### Searching among yttrium vacancies for a prescribed defect formation energy

Among 13 yttrium vacancies, a crystal with a defect formation energy of 7.63 eV within 0.40 eV is sought. The candidates are calculated one after another with PET-OMat-S in UPET. For each candidate, the outward shift of the neighbours obtained in earlier calculations is given in the table below.

| candidate | crystal structure | defect | mean outward shift of neighbours (Å) |
|---|---|---|---|
| YPt3 | Cu3Au type | Y vacancy, cell of 31 atoms | −0.1 |
| La2LuY3O9 | Cm | Y vacancy (site 2 of 3), cell of 29 atoms | 0.3 |
| Y2ScAlN4 | R-3m | Y vacancy, cell of 31 atoms | 0.1 |
| YRh2 | cubic Laves | Y vacancy, cell of 23 atoms | −0.1 |
| Y2Sc2InN5 | C2/m | Y vacancy, cell of 29 atoms | 0.2 |
| Y4Sn3 | I-43d | Y vacancy, cell of 27 atoms | −0.1 |
| YClO | P4/nmm | Y vacancy, cell of 23 atoms | 0.2 |
| EuY2Se4 | I-42d | Y vacancy, cell of 27 atoms | 0.1 |
| YAl2InN4 | P3m1 | Y vacancy, +3% biaxial strain in the (0001) plane, cell of 31 atoms | 0.3 |
| YSc2InN4 | R3m | Y vacancy, cell of 31 atoms | 0.1 |
| Y3Sc2InN6 | P2/m | Y vacancy (site 1 of 2), cell of 23 atoms | 0.1 |
| YScN2 | P4/mmm | Y vacancy, cell of 31 atoms | 0.1 |
| YNbC2 | R-3m | Y vacancy, cell of 27 atoms | 0.1 |

The choice of candidates was guided by earlier results for yttrium vacancies, according to which those with a larger outward shift of the neighbours mostly show a higher defect formation energy. The first candidate is the Y vacancy in YClO, for which a defect formation energy of 13.06 eV is obtained. The result lies above the target. Accordingly, the Y vacancy in Y2ScAlN4, whose outward shift of the neighbours of 0.1 Å is smaller, is calculated next and gives 7.81 eV. The target of 7.63 eV is reached within the tolerance, and the search was completed after two runs with this crystal.